This brief searches 10 films that contain bismuth for an electron affinity of 0.87 eV within 0.07 eV. Candidates are calculated one by one with r2SCAN+D3(BJ) in VASP 6.6.1. Before the calculations, the structures were relaxed using PBEsol.

The band gap of each candidate, from earlier calculations, is listed below.

```
candidate,crystal structure,film,band gap (eV)
ZnBi(010),Pbca,7.9 Å,0.275
Bi2TeO2(101),–,"8 Å, Bi at the surface",1.248
BiSbTeO2(101),–,"8 Å, Sb at the surface",1.239
La2Zn2BiSbO2(100),–,"8 Å, Bi at the surface",0.456
LaBiTeO2(101),–,"8 Å, La at the surface",1.560
Cd4BiPCl2(11-20),–,"9 Å, Bi at the surface",0.995
In2BiP(110),–,"8 Å, Bi at the surface",0.335
NaBiS2(11-20),R-3m,8.0 Å,2.115
BiAsTeO2(101),–,"8 Å, As at the surface",0.949
Bi2SO2(101),I4/mmm,7.3 Å,2.405
```

For films that contain bismuth, earlier data link a larger band gap to a smaller electron affinity in most cases, and this steers the selection. The search starts with La2Zn2BiSbO2(100), which gives 2.42 eV. The last result is too high, so a crystal with a larger band gap comes next: LaBiTeO2(101), at 1.560 eV. It gives 0.84 eV. The search ends with this crystal, which meets the target after two runs.